The task: among 11 crystals that contain tin, find one with a minimum direct gap of 1.507 eV, within 0.070 eV. Each candidate takes an HSE06 calculation in VASP, run one after another. Before these calculations, the structures had been relaxed with a different method, r2SCAN+rVV10.

Here are the candidates with their known mean atomic mass:

| candidate | mean atomic mass (u) |
|---|---|
| Sn3Bi6Te11Se (Cm) | 147 |
| PtSnSe4 (C2/m) | 105 |
| PtSn3SeS7 (P3m1) | 71 |
| SnPBr (P3m1) | 77 |
| SnPb5O8 (P-1) | 92 |
| Ge5Sn3Se8 (P1) | 84 |
| SnO (Pmn2_1) | 67 |
| GeSnSe4 (P-3m1) | 85 |
| SnO (wurtzite) | 67 |
| Zn2GeSn3O6 (P4mm) | 55 |
| HfPt2SnSe8 (P2/m) | 110 |

Among crystals that contain tin, a higher mean atomic mass mostly goes with a smaller minimum direct gap, according to earlier results. This helps us choose.

1. First comes SnO (wurtzite): 1.839 eV.
2. That is too high, so the next crystal should have a higher mean atomic mass: SnPBr, with 77 u. It gives 1.838 eV.
3. To come down, we choose GeSnSe4, whose mean atomic mass is higher, at 85 u. Its result is 1.038 eV.
4. A linear estimate from the last two results points to a mean atomic mass near 80 u. The closest remaining candidate is Ge5Sn3Se8, at 84 u, which gives 1.470 eV.

That matches 1.507 eV closely enough, and we have found our crystal.